## Screening crystals that contain oxygen by minimum direct gap

Which of 9 crystals that contain oxygen has a minimum direct gap of 3.55 eV, within 0.10 eV? You calculate the minimum direct gap for one candidate at a time with PBEsol+D3(BJ)-ATM in the unnamed plane-wave code.

The following table shows, for each candidate, the formation energy that earlier calculations report.

| candidate | structure | formation energy (eV/atom) |
|---|---|---|
| YAlO3 | R-3c | -3.48 |
| Hf3SnO8 | P2 | -3.10 |
| KLaHf2O6 | P4/mmm | -3.36 |
| LiAlO2 | P4_12_12 | -2.79 |
| YAlO3 | cubic perovskite | -3.38 |
| LiAlO2 | R-3m | -2.87 |
| SiCO4 | Cmmm | -1.07 |
| ZrGeO4 | I-4m2 | -2.52 |
| AlGaIn2O6 | P-6m2 | -2.11 |

The choice follows a trend from earlier results for crystals that contain oxygen. Where the formation energy is higher, the minimum direct gap is mostly smaller. You start with LiAlO2 (P4_12_12), which gives 4.75 eV. That is too high, so the next candidate has a higher formation energy: ZrGeO4, with -2.52 eV/atom. It gives 3.49 eV. That matches the target of 3.55 eV, and the search ends after two runs.